Which share of As replaced by P gives AlAsO4 (I-4) a band gap of 5.6 eV, within 0.1 eV, is determined here by calculations with PBEsol in VASP 6.6.1. Prior to the calculations, PBE was used to relax the crystal structures. Runs could be performed at 0, 25, 50, 75 and 100 % and at no other settings.

A first calculation at 0 % gives 4.1 eV. With the first run placed at the extreme end of the range and its result too low, the search could only move in one direction. 50 % was therefore tried next, giving 4.4 eV. The last step went the right way but not far enough, so the next run is at 75 %, further on. It gives 4.7 eV. The direction was right, the distance not. At 100 %, further along, the value is 5.6 eV. The result falls within the tolerance, which concluded the search.